At what biaxial strain in the (110) plane does the density of BN (zinc blende) reach 3.31 g/cm³, within 0.01 g/cm³? Calculations with PBE+D3 in GPAW 26.7.0 answer this. The choice of setting is limited to 0, +1, +2 and +3 %.

The first setting tried is 0 %. It yields 3.49 g/cm³. The value so far is too high. Since stretching a crystal usually lowers its density, the next setting is +1 %. It gives 3.43 g/cm³. A straight line through the last two results points to +3.0 %. The nearest setting we can use is +3 %. It gives 3.31 g/cm³. The target is 3.31 g/cm³, and this result lies within the tolerance. We stop here.